**Screening crystals that contain selenium for a target Fermi velocity**

Which of 8 crystals that contain selenium has a Fermi velocity of 2.376 ×10⁵ m/s within 0.030 ×10⁵ m/s is determined by LDA calculations in SIESTA 5.4.2, one candidate at a time. Before the calculations, each structure was relaxed with rev-vdW-DF2.

Known values of the mean atomic mass for the candidates:

```
candidate    structure  mean atomic mass (u)
FeSe         rock salt                 67.41
Fe2TeSe           P4mm                 79.57
FeSe         NiAs type                 67.41
FeSe       zinc blende                 67.41
Fe2SeS            P4mm                 55.68
Mn2TeSe           P4mm                 79.11
CrSeS             P3m1                 54.34
FeSe          wurtzite                 67.41
```

Among crystals that contain selenium, a higher mean atomic mass has mostly gone with a lower Fermi velocity in earlier results. The search uses this as a guide.

The first candidate is CrSeS, with a Fermi velocity of 3.255 ×10⁵ m/s.

To lower the result, Fe2TeSe is chosen for its higher mean atomic mass of 79.57 u. It gives 2.364 ×10⁵ m/s.

The result is within tolerance, and the search ends with this crystal after two runs.